To find the strain along [100] under uniaxial stress at which CdSbS2Br (C2/m) has a uniaxial stress of 0.59 GPa, within 0.10 GPa, a series of r2SCAN calculations was run in the unnamed code. Runs can be performed at -3, -1.5, +1.5 and +3 %, and at no settings in between.

The first run, at -3 %, gives -1.32 GPa. At this point the result is too low. It is known that more stretching needs more tensile stress. This points the search toward -1.5 %, where the value is -0.64 GPa. A straight line through the last two runs reaches the target at about +1.2 %. The nearest available setting is +1.5 %, which gives 0.60 GPa. The result lies within the tolerance, and the search is complete after three runs.